Calculations with r2SCAN, run in VASP, were set up to find the pressure at which the volume per atom of BeTe (NiAs type) reached 16.0 Å³, give or take 0.2 Å³. Only a fixed set of settings was available for the simulations: 0, 5, 10 and 20 GPa.

At 0 GPa, the starting point, the result was 19.4 Å³.

With the current value too high, the search drew on a basic fact: pressure lowers the volume per atom. Following it, the next run was made at 5 GPa and gave 18.2 Å³.

A straight line through the last two runs reached the target at about 14.2 GPa. The nearest available setting was 10 GPa, which gave 17.3 Å³.

According to a linear estimate from the last two points, the target lay at about 17.2 GPa. The run at 20 GPa, the nearest setting, gave 16.0 Å³.

The value was within the tolerance of the target, which ended the search after four runs.